Searching films with (010) faces that contain nitrogen for a given ionisation energy

The question is which of 8 films with (010) faces that contain nitrogen has an ionisation energy of 6.2 eV, within 0.1 eV. The ionisation energy is calculated with PBEsol in GPAW, for one candidate at a time.

The table below lists the band gap of each candidate. These values come from earlier calculations.

| candidate | crystal structure | film | band gap (eV) |
|---|---|---|---|
| B4PN3(010) | Cm | 4.1 Å | 1.56 |
| SiGeN2O(010) | Cm | 8.9 Å | 1.96 |
| Cd3HgGe4N8(010) | – | 14 Å, Hg at the surface | 0.99 |
| NbNO(010) | P2_1/c | 7.5 Å | 0.86 |
| Si2GeN4(010) | P2_1/m | 6.0 Å | 1.69 |
| Y4InN5(010) | Immm | 9.7 Å | 0.75 |
| Sc2AlIn3N6(010) | C2/m | 9.6 Å | 0.39 |
| Al5InN6(010) | C2/m | 13.3 Å | 0.39 |

The choice is guided by earlier results. For films with (010) faces that contain nitrogen, those with a larger band gap mostly show a higher ionisation energy.

1. The search starts with Al5InN6(010). It gives 4.4 eV.
2. Since this is too low, Cd3HgGe4N8(010) is chosen next. Its band gap, 0.99 eV, is larger. It gives 6.0 eV.
3. This lies below the target. A crystal with a larger band gap is tried next: B4PN3(010), at 1.56 eV. The result is 6.2 eV.

So this crystal meets the target of 6.2 eV. The search stops.